**A hunt through crystals that contain barium for a given elastic constant C44**

The search covers 11 crystals that contain barium. The goal is an elastic constant C44 of 40 GPa, within 2 GPa. One by one, candidates get a PBEsol calculation in the unnamed plane-wave code.

Past calculations have worked out the volume per atom for each of these crystals. The table below collects them.

| candidate | volume per atom (Å³) |
|---|---|
| Ba2YNbO6 (P4/mmm) | 14.997 |
| BaZnPdSb2 (P4/nmm) | 24.383 |
| K5Ba2Sb3 (I4/mmm) | 42.874 |
| BaNa2SiS4 (I-42m) | 23.985 |
| Ba2AlOsS6 (Fm-3m) | 20.920 |
| BaSrHfPbO6 (P4_2/mmc) | 14.684 |
| BaCuTe2 (P4/nmm) | 29.389 |
| BaCd2P2 (P-3m1) | 24.678 |
| BaS (rock salt) | 31.732 |
| Ba3In2O6 (I4/mmm) | 17.060 |
| BaZn3Ga (I4mm) | 21.140 |

A rule of thumb guides the next pick. In earlier results for crystals that contain barium, those with a larger volume per atom mostly have a lower elastic constant C44. Ba2YNbO6 comes first. It gives 58 GPa. The result is above the target. We turn to a crystal with a larger volume per atom: BaNa2SiS4, at 23.985 Å³. Its result is 15 GPa. A linear estimate puts the ideal volume per atom at about 18.759 Å³. Among those left, Ba3In2O6 is nearest with 17.060 Å³. It gives 39 GPa. That matches the target of 40 GPa. The search ends here, after three runs.